Selecting from crystals that contain titanium by bulk modulus

This section identifies which of 13 crystals that contain titanium has a bulk modulus of 163 GPa, within 5 GPa. We calculated candidates one by one with PET-OMAD-S in UPET.

The table below lists the formation energy of each candidate from earlier calculations.

| candidate | structure | formation energy (eV/atom) |
|---|---|---|
| Ti2TaMo3 | Cmmm | -0.089 |
| Ti3Mo3C5 | Cm | -0.610 |
| TiVSi2Ge2 | F222 | -0.477 |
| Ti2VPd3Ge3 | Amm2 | -0.617 |
| Hf2Ti3VN6 | Cm | -1.806 |
| HfTiN2 | R3m | -1.564 |
| ZrTi2Ta2Si5 | R3m | -0.406 |
| Ti2Nb2PdSi3 | Pmmm | -0.571 |
| TiAlGa | I4_1md | -0.477 |
| HfTi2B6 | R-3m | -1.080 |
| HfTiC2 | Cm | -0.919 |
| Ti3PbB | Pm-3m | -0.407 |
| TiPtSi2 | Pm | -0.615 |

Among crystals that contain titanium, a higher formation energy mostly goes with a lower bulk modulus, according to earlier results. This trend guided the search.

Ti3PbB was calculated first. It gives 123 GPa.

The result falls short of the target. HfTiC2, with its lower formation energy of -0.919 eV/atom, gives 246 GPa.

A straight line through the last two results puts the target at a formation energy of about -0.574 eV/atom. Of the remaining candidates, Ti2Nb2PdSi3 comes nearest (-0.571 eV/atom). It gives 164 GPa.

The result lies within the tolerance. This crystal is the one sought for a target of 163 GPa, found after three runs.